The search covers 10 crystals that contain zinc. Target: a density of 5.6 g/cm³, tolerance 0.1 g/cm³. Each candidate is calculated separately with PBEsol+D3(BJ) in GPAW.

For guidance, the already known mean atomic mass of the candidates is tabulated below.

| candidate | structure | mean atomic mass (u) |
|---|---|---|
| ZnHgS2 | P-4m2 | 83 |
| Zn3BeS4 | P3m1 | 42 |
| MgZnO2 | R3m | 30 |
| ZnCd3Te4 | P-43m | 114 |
| ZnHgS2 | R3m | 83 |
| Zn3BeSe4 | P3m1 | 65 |
| Zn4TeSe3 | P3m1 | 78 |
| Zn3BeTe4 | P3m1 | 89 |
| Zn2SeS | R3m | 60 |
| CaZn2P2 | P-3m1 | 47 |

Earlier results for crystals that contain zinc show that a higher mean atomic mass mostly goes with a higher density. This guides the choice among crystals that contain zinc.

The search starts with ZnHgS2 (P-4m2), which gives 6.4 g/cm³. Since the value exceeds the target, Zn2SeS is chosen next for its lower mean atomic mass of 60 u. Result: 5.0 g/cm³. Joining the last two results by a straight line gives a mean atomic mass of roughly 70 u for the target. The closest candidate left is Zn3BeSe4, with 65 u. It gives 5.3 g/cm³. The last value is too low. Moving to a higher mean atomic mass, the next candidate is Zn4TeSe3, with 78 u. It gives 5.7 g/cm³. This is the crystal sought, and the search ends.